The target is a density of 12.08 g/cm³ for Hf2WMo3N6 (P3m1), within 0.01 g/cm³. I varied the pressure and calculated each setting with r2SCAN in VASP. Any run would have to use one of 0, 2, 4 and 6 GPa.

At 0 GPa, the first result is 11.94 g/cm³. The current value is too low. The relevant fact here is that pressure raises the density. Following it, the next setting is 2 GPa. That run gives 12.01 g/cm³. Drawing a straight line through the last two points puts the target near 4.0 GPa. The nearest setting I can use is 4 GPa. It gives 12.08 g/cm³. This is close enough to 12.08 g/cm³. The search ends after three runs.